Which of 12 crystals of space group Pm-3m that contain nitrogen has a volume per atom of 12.5 Å³, within 0.4 Å³? We calculate the volume per atom for one candidate at a time, using PBEsol in VASP. The table below gives the mean atomic mass of each candidate, which is known in advance.

| candidate | mean atomic mass (u) |
|---|---|
| ZrIn3N4 | 61 |
| Zr3AlN | 63 |
| TiGa3N4 | 39 |
| ZnCr3N | 47 |
| ZrV3N4 | 38 |
| Lu3GaN4 | 81 |
| Cu3IrN | 79 |
| ZrTi3N4 | 36 |
| In4As3N | 87 |
| V4C3N | 32 |
| Ca3NCl3 | 34 |
| Sc3GaN4 | 33 |

Earlier results for crystals of space group Pm-3m that contain nitrogen show that those with a higher mean atomic mass mostly have a larger volume per atom. We use this to guide the choice.

We start the search with Sc3GaN4 and obtain 10.9 Å³. We are below the target, so the next crystal should have a higher mean atomic mass. TiGa3N4 fits, with 39 u, and gives 9.6 Å³. The rule of thumb fails for TiGa3N4. Its result lies further from the target, so the mean atomic mass does not tell the whole story. We go on. We are below the target, so the next crystal should have a higher mean atomic mass. ZnCr3N fits, with 47 u, and gives 10.7 Å³. The last two results define a straight line. It reaches the target at a mean atomic mass of roughly 60 u, so we take ZrIn3N4, with 61 u. The result is 12.7 Å³. This crystal meets the target of 12.5 Å³. The search took four runs.